We look for the strain along [001] under uniaxial stress at which the phonon-limited hole mobility at 300 K across the stress of HfPtGe (half-Heusler) reaches 243 cm²/(V s), within 4 cm²/(V s), and answer this with PBEsol calculations in Quantum ESPRESSO. For the mobility, the bands were fitted to HSE06 in VASP, and the electron–phonon couplings come from a GGA in Quantum ESPRESSO. We restrict the search to 0, +0.8, +1.6 and +2.4 %, since the setup allows runs at these settings only.

The first result is 210 cm²/(V s), at +0.8 %. Too low so far. To learn which way to go, we add a run at +2.4 %, which gives 281 cm²/(V s). Drawing a straight line through the last two results, we expect the target at about +1.54 %. The closest setting we can use is +1.6 %, which gives 243 cm²/(V s). The value is close enough to 243 cm²/(V s), so no further runs follow.